**Screening crystals that contain strontium by Debye temperature**

Here we search among 11 crystals that contain strontium for one with a Debye temperature of 327 K, within 7 K. Each candidate is calculated in turn with PET-MAD-S 1.6 in UPET. The mean atomic mass needs no new calculation. The values for all candidates are these:

```
candidate	structure	mean atomic mass (u)
CsSrBr2Cl	Pm	83
Sr2HfSe4	I4/mmm	96
SrCaBi	Imm2	112
SrCa3Hg2Sn2	P-4m2	106
SrHgN	P4_2/mmc	101
Sr4H3F5	P-43m	37
SrAl2Ga2	P-3m1	56
Sr2BiH	P4/mmm	96
SrMg2Al	P4/mmm	41
SrLaAuSi3	Amm2	85
CsSrBrCl2	P4mm	74
```

Within crystals that contain strontium, earlier results show the mean atomic masses and Debye temperatures mostly moving in opposite directions, with a higher mean atomic mass usually meaning a lower Debye temperature. This is what guides our choice. We start with Sr2HfSe4, which gives 234 K. To bring the result up, we choose SrAl2Ga2, whose mean atomic mass is lower at 56 u. The calculation gives 255 K. Too low, so we move to a lower mean atomic mass and try Sr4H3F5 (37 u). Its result is 387 K. The straight line through the last two results meets the target at a mean atomic mass of about 46 u, so SrMg2Al, with 41 u, comes next. It gives 306 K. The results so far and the rule that guided the search indicate that the crystal we are after should have a mean atomic mass between 37 u and 41 u. None of the untried candidates falls in that range, so the search ends here without a match. The closest result was that of SrMg2Al, at 306 K.